### Finding the biaxial strain in the (0001) plane that gives WC (WC type) the strain normal to the plane I want

The aim is to locate the biaxial strain in the (0001) plane for which the strain normal to the plane of WC (WC type) comes to 0.42 % within 0.04 %, using PET-OMat-S in UPET. The choice is restricted to -1, -0.5, +0.5 and +1 %, since those are the only settings at which runs can be made.

The first run, at +0.5 %, gives -0.19 %. Because a crystal that is stretched in a plane usually gets thinner across it, a result that is too low points toward -1 %. Running that setting gives 0.40 %. This is close enough to the target of 0.42 %, and the search ends after two runs.